The thickness of a film with (11-20) faces at which AlInAs2 (P3m1) reaches a target band gap

We searched for the thickness of a film with (11-20) faces at which the band gap of AlInAs2 (P3m1) equals 1.83 eV to within 0.04 eV. All runs used PBEsol as implemented in GPAW. Runs can be performed at 4.1, 8.3, 12.4 and 16.6 Å, and at no other setting.

A first calculation at 8.3 Å yielded 1.42 eV. The value was too low, but one run cannot show the direction. We therefore ran a second calculation at 12.4 Å and obtained 1.06 eV. The direction of the last step was wrong. A run on the other side, at 4.1 Å, gave 1.86 eV. This meets the tolerance. In total, the search required three runs.